# Matching a desired maximum zone-centre phonon frequency without LO shift across crystals that contain iron

Which of 17 crystals that contain iron has a maximum zone-centre phonon frequency without LO shift of 303.8 cm⁻¹, within 4.0 cm⁻¹? The maximum zone-centre phonon frequency without LO shift is determined for one candidate at a time with LAMMPS using EAM.

As a starting point, the volume per atom of every candidate is available from earlier calculations, and these values are given in the following table.

| candidate | structure | volume per atom (Å³) |
|---|---|---|
| Fe3Ni4Pd4Pt | Pmm2 | 12.671 |
| Fe2Co3Pd3 | Pmmm | 12.823 |
| Fe4Co3Pd | Cmmm | 11.762 |
| FePd3 | Cmmm | 14.005 |
| Fe2Ni4PdPt | Pmm2 | 11.904 |
| FeNi2 | Pmmm | 10.452 |
| Fe2CoNi2 | R3m | 11.197 |
| FeCu | R-3m | 11.846 |
| FeNiPd2 | P4/mmm | 13.263 |
| FeNi9Pt2 | Cmmm | 11.230 |
| Fe5Ni4AgPt2 | Pmm2 | 12.210 |
| Fe5Co4Ni | P4/mmm | 11.404 |
| FeNi2Pt | Cmmm | 11.445 |
| FeNiPdPt | P2/m | 12.843 |
| Fe4Ni | I4/mmm | 11.444 |
| Fe3Ni3Pt2 | P4mm | 11.645 |
| FeCo2Ni | Pmm2 | 11.154 |

Earlier results for crystals that contain iron show that those with a larger volume per atom mostly have a lower maximum zone-centre phonon frequency without LO shift, and this trend guided the choice of candidates.

The first candidate is Fe5Ni4AgPt2, whose maximum zone-centre phonon frequency without LO shift comes out as 279.9 cm⁻¹. Since the target is undershot, the next candidate is FeCu, whose volume per atom is smaller at 11.846 Å³, and it returns 266.6 cm⁻¹. The result for FeCu has moved away from the target, contrary to the rule of thumb, so the volume per atom is evidently not all that matters. Because the last value is too low, FeCo2Ni is chosen next for its smaller volume per atom of 11.154 Å³, yielding 307.5 cm⁻¹. This value matches the target of 303.8 cm⁻¹ within the tolerance, so this crystal is the one sought.